Here the question is which of 12 films with (111) faces reaches a surface energy of 1.8 J/m², within 0.1 J/m². The candidates are calculated with PBEsol in VASP, one at a time. We begin with what is already known. Earlier calculations provide the mean nearest-neighbour distance for every candidate, and these values are collected here.

| candidate | crystal structure | film | mean nearest-neighbour distance (Å) |
|---|---|---|---|
| Ni2Si(111) | antifluorite | 9.1 Å | 2.2446 |
| LaTl3(111) | Cu3Au type | 11.1 Å | 3.3201 |
| NiAu3(111) | Cu3Au type | 6.8 Å | 2.7293 |
| Au3Pt(111) | Cu3Au type | 4.7 Å | 2.8013 |
| AgPt3(111) | Cu3Au type | 4.5 Å | 2.7165 |
| LuIn3(111) | Cu3Au type | 5.2 Å | 3.0175 |
| NiSi2(111) | fluorite | 12.4 Å | 2.3146 |
| Cd3Au(111) | Cu3Au type | 7.4 Å | 2.9714 |
| Co3Au(111) | Cu3Au type | 6.3 Å | 2.4435 |
| NiCu3(111) | Cu3Au type | 8.2 Å | 2.4693 |
| LiGa3(111) | Cu3Au type | 9.3 Å | 2.7898 |
| In2Pt(111) | antifluorite | 14.7 Å | 2.7515 |

For films with (111) faces, a larger mean nearest-neighbour distance has mostly gone together with a lower surface energy in earlier results. We use this to decide which candidate to try.

The search starts with AgPt3(111), which gives 1.6 J/m².

Below the target: a smaller mean nearest-neighbour distance is needed, and NiCu3(111), at 2.4693 Å, gives 1.8 J/m².

With this result the search ends: this crystal is the one that was looked for.